We ask at which share of Ga replaced by In the lattice parameter b of Al2Ga3P5 (Cm) reaches 3.910 Å, within 0.009 Å, and answer with MACE-MPA-0+D3(BJ) calculations in MACE 0.3.16. Runs are available at 0, 33.3, 66.7, 83.3 and 100 % and at no other setting.

A first calculation at 66.7 % gives 3.980 Å. Too high so far. Lacking a direction from a single run, we calculate at 100 % and obtain 4.042 Å. A straight line through the last two runs reaches the target at about 29 %. The nearest available setting, 33.3 %, gives 3.915 Å. The result lies within the tolerance, which ends the search after three runs.